Which of these 13 crystals of space group Cmcm that contain nickel has a volume per atom of 11.164 Å³, within 0.300 Å³? We calculate the volume per atom one candidate at a time, using PET-OMat-S in UPET 0.3.1.

Known mean atomic mass for all candidates:

```
candidate  mean atomic mass (u)
NdAl2Ni                      64
Ni2AuSn                     108
CoNi2B3                      35
Hf3Ni2Si3                    92
FeNi6Pt                      75
NiC                          35
CoNi2Si6                     38
ZrNi                         75
TiNi                         53
Fe3NiB2                      41
MnNi2Ge2                     64
NiHS2                        31
CaNi2O4                      32
```

Earlier results for crystals of space group Cmcm that contain nickel show that a higher mean atomic mass mostly goes with a larger volume per atom. This guides the choice. Run 1 is MnNi2Ge2. The volume per atom comes out at 14.083 Å³. Too high, so we look for a lower mean atomic mass. Fe3NiB2 has 41 u. It gives 8.961 Å³. A straight line through the last two results puts the target at a mean atomic mass of about 51 u. Of those left, TiNi comes nearest (53 u). It gives 13.729 Å³. Search closed. Based on the results so far and the search rule, the target crystal should have a mean atomic mass between 41 u and 53 u. No untried candidate falls in that range. The closest result was that of Fe3NiB2, at 8.961 Å³.